## Thickness of a film with (11-20) faces needed for a chosen electron affinity in CdS (wurtzite)

The aim here is to find the thickness of a film with (11-20) faces at which CdS (wurtzite) has an electron affinity of 3.765 eV, give or take 0.020 eV. Each run uses HSE06@PBE in GPAW 26.7.0. The structures used here had been relaxed beforehand with a different method, PBEsol. Runs can be done only at 6.2, 8.3, 10.3 and 12.4 Å, and at no other settings.

At 10.3 Å, the first result is 4.047 eV. The value is too high so far. One run is not enough to tell which direction helps, so we try 12.4 Å next, which gives 4.151 eV. Wrong direction. The next run goes to the other side, to 8.3 Å, and gives 3.982 eV. That moved in the right direction, though not far enough. Going on to 6.2 Å gives 3.764 eV. This result is within tolerance, and the search is done.